The task was to identify, among 10 crystals that contain lithium, a crystal with a minimum direct gap of 1.41 eV ± 0.20 eV. I calculated candidates one by one using WC in GPAW. The geometries come from a prior relaxation with r2SCAN.

For every candidate, the mean atomic mass was known beforehand. It is listed below.

| candidate | structure | mean atomic mass (u) |
|---|---|---|
| Li4TiCO6 | C2 | 15.3 |
| NaLiTa2O6 | Amm2 | 48.8 |
| BaLiTiNbO6 | F-43m | 38.1 |
| Cs2LiBiCl6 | Fm-3m | 69.4 |
| Li5AlO4 | Pmmn | 12.6 |
| Ba2Li2CS | P-6m2 | 55.4 |
| RbLiH2 | P4/mmm | 23.6 |
| LiSi2N3 | Cmc2_1 | 17.5 |
| NaLiMg2F6 | Amm2 | 19.3 |
| LiTlO2 | I4_1/amd | 60.8 |

Among crystals that contain lithium, earlier results indicate that a higher mean atomic mass usually comes with a smaller minimum direct gap. This tells me which candidate to try.

I began with Li5AlO4, whose minimum direct gap I calculated as 5.05 eV.

Since the value exceeds the target, I took NaLiTa2O6, whose mean atomic mass is higher at 48.8 u. The result was 2.90 eV.

The result is above the target. Next came LiTlO2, with a higher mean atomic mass of 60.8 u, which gave 1.38 eV.

This is the crystal the search was meant to find, and no further candidates need checking.